# Matching the minimum direct gap to a target across crystals that contain selenium

The goal is a minimum direct gap of 1.39 eV, to within 0.04 eV, among 12 crystals that contain selenium. Candidates are calculated one after another with PW91 in VASP. The calculations use structures relaxed previously with PBE.

The mean atomic mass of each candidate, known beforehand, is listed below.

```
candidate     structure  mean atomic mass (u)
MgPb4Te2Se3         R3m                134.52
BiSbSe3            Pnma                113.53
Cs2Se3           Cmc2_1                100.55
Pb5Te2Se3          C2/m                152.81
ZnIn2Se4            I-4                 87.27
KInSe2            I-42d                 77.97
SnPb2Se2S          P3m1                120.52
SnPb4Te2Se3          Cm                143.96
Sn2Pb4TeSeS4       Amm2                116.75
PbSeO3           P2_1/m                 66.83
CdPb4Te2Se3          Cm                143.33
Pb3TeSe2           C2/m                151.19
```

Among crystals that contain selenium, a higher mean atomic mass has mostly gone with a smaller minimum direct gap in earlier results, and the search uses this.

1. The calculation for Pb5Te2Se3, the first candidate, yields 0.58 eV.
2. Below the target. Next is Sn2Pb4TeSeS4, whose mean atomic mass is lower at 116.75 u, with a result of 0.82 eV.
3. The result is below the target. We move to a lower mean atomic mass and take ZnIn2Se4 (87.27 u), which gives 0.96 eV.
4. Since that is too low, PbSeO3, with a lower mean atomic mass of 66.83 u, is next. Result: 2.80 eV.
5. A straight line through the last two results puts the target at a mean atomic mass of about 82.49 u. Nearest among the rest is KInSe2 (77.97 u), which gives 1.41 eV.

This is the crystal that was looked for. Total: five runs.